**Searching crystals that contain barium for a crystal with a wanted bulk modulus**

Using SIESTA with vdW-DF-cx, we calculate the bulk modulus of 8 crystals that contain barium, one at a time, until one reaches 48 GPa within 6 GPa.

Earlier calculations provide the following formation energies for the candidates.

| candidate | structure | formation energy (eV/atom) |
|---|---|---|
| BaMgGe | half-Heusler | -0.4442 |
| BaAlSiH | P3m1 | -0.5845 |
| BaSrHfTiO6 | F-43m | -3.6606 |
| Ba2CuO2F | R-3m | -2.5446 |
| BaCaNb2O6 | Fm-3m | -3.0979 |
| BaNb2PbO6 | Fm-3m | -2.7143 |
| Ba3PbO | Pm-3m | -1.6342 |
| BaSrNb2O6 | Fm-3m | -3.1751 |

Since earlier results for crystals that contain barium mostly pair a higher formation energy with a lower bulk modulus, we choose candidates accordingly. The first candidate is BaCaNb2O6, with a bulk modulus of 188 GPa. To bring the value down, the search moves to a higher formation energy and takes BaAlSiH (-0.5845 eV/atom), which gives 51 GPa. This crystal fits the search, and no further candidates need to be checked.